Reaching a set band gap in AlInAs2 (P-4m2) by changing the biaxial strain in the (001) plane

The question is at which biaxial strain in the (001) plane the band gap of AlInAs2 (P-4m2) reaches 1.964 eV, within 0.004 eV. We answer it with TASK calculations in GPAW 26.7.0. Structure relaxation was done first, with PBEsol, and the values here build on those structures. The available runs are at -1, 0, +1 and +2 % only.

At 0 % the result is 1.993 eV. That is too high. One run does not tell us which way to go, so we try +1 % next and get 1.964 eV. +1 % gives 1.964 eV, which is within range of 1.964 eV. We are done after two runs.